Goal: find, among 9 crystals that contain platinum, a crystal whose longitudinal speed of sound is 5.6 km/s give or take 0.1 km/s. Method: MACE-MPA-0, code: MACE, one crystal per run.

Below is the mean atomic mass of each candidate, known before the search starts.

```
candidate       structure  mean atomic mass (u)
TaPt2Mo              Pmm2                 166.8
Fe2Ni9Pt           P4/mmm                  69.6
NiPd4Pt3Si8            Pm                  80.9
Au2PtIr             P-6m2                 195.3
Co4PtRu2Si2Ge2       P3m1                  75.9
CuAg6Pt7             Amm2                 148.3
FeCoNi4Pt6         I4/mmm                 126.7
MnNi6Pt              Pmm2                  75.3
Pt4SiGe              C2/m                 146.8
```

Earlier results for crystals that contain platinum show that those with a higher mean atomic mass mostly have a lower longitudinal speed of sound. We use this to guide the choice among the candidates.

Our first calculation is for Au2PtIr: 3.6 km/s. That is too low, so next we take a crystal with a lower mean atomic mass: NiPd4Pt3Si8, whose mean atomic mass is 80.9 u. It gives 5.2 km/s. Too low. The next candidate is Fe2Ni9Pt, with a lower mean atomic mass of 69.6 u, and it gives 5.8 km/s. A straight line through the last two results puts the target at a mean atomic mass of about 73.4 u. Of the candidates left, MnNi6Pt comes nearest (75.3 u), and it gives 5.3 km/s. Closing this search with no result. The mean atomic mass we need lies between 69.6 u and 75.3 u, judging from the results and from the rule we used to choose candidates. There is no candidate left untried in that range. Our best result was 5.8 km/s, obtained for Fe2Ni9Pt.